Using MACE-MPA-0 in MACE, we calculate the elastic constant C33 of 16 crystals of space group R3m that contain silicon one by one until a value of 189.58 GPa, within 7.00 GPa, is found. Earlier calculations give the mean nearest-neighbour distance for every candidate, as listed in the following table.

| candidate | mean nearest-neighbour distance (Å) |
|---|---|
| Si6GeSnC6 | 1.95 |
| TiNbSiC | 2.28 |
| SiPb3 | 2.78 |
| HfSi7C8 | 1.91 |
| Si9Ge | 2.37 |
| ZrSiC2 | 1.98 |
| NbCrSiC | 2.19 |
| ZrTaSiC | 2.36 |
| CdCu3SiSnO8 | 1.89 |
| CoPdRu2Si8 | 2.39 |
| Si13Ge | 2.37 |
| Li4ZnAg2Si | 2.63 |
| Si3GeSn2C4 | 2.04 |
| HfSiC2 | 1.98 |
| TiSiC2 | 1.93 |
| Ti2Pt2SiGe | 2.55 |

For crystals of space group R3m that contain silicon, earlier results indicate that the elastic constant C33 is mostly lower where the mean nearest-neighbour distance is larger. This trend guides the search.

We start with HfSi7C8, which gives 415.62 GPa. To lower the result, we select Li4ZnAg2Si, with a larger mean nearest-neighbour distance of 2.63 Å. Its value is 107.02 GPa. A straight line through the two most recent results meets the target at a mean nearest-neighbour distance near 2.44 Å. The nearest remaining candidate, CoPdRu2Si8 with 2.39 Å, gives 193.22 GPa. This crystal is therefore the one sought, found after three runs.